Selection of a crystal with a given longitudinal speed of sound from crystals of space group Amm2 that contain silicon

The task is to find, among 8 crystals of space group Amm2 that contain silicon, one whose longitudinal speed of sound equals 6.6 km/s within 0.1 km/s. Each candidate is calculated in turn with UPET at the PET-OMAD-S level.

Known values of the mean atomic mass are given for all candidates in the following table.

```
candidate,mean atomic mass (u)
NbWSi3Ge,72
Zr3HfSi8,56
TiSi3C4,23
Ti4NbW2MoSi8,61
ZrSi3C4,28
HfSi3C4,39
Hf2Ru3MoSi3,93
PdPtSi,110
```

The choice is guided by earlier results for crystals of space group Amm2 that contain silicon, in which the longitudinal speed of sound is mostly lower where the mean atomic mass is higher.

The first candidate is HfSi3C4, and its longitudinal speed of sound comes out as 7.4 km/s. The value exceeds the target. Next, Zr3HfSi8 is chosen for its higher mean atomic mass (56 u), and 6.6 km/s is obtained. This crystal is accordingly taken as the one that was looked for, and no further crystals are examined.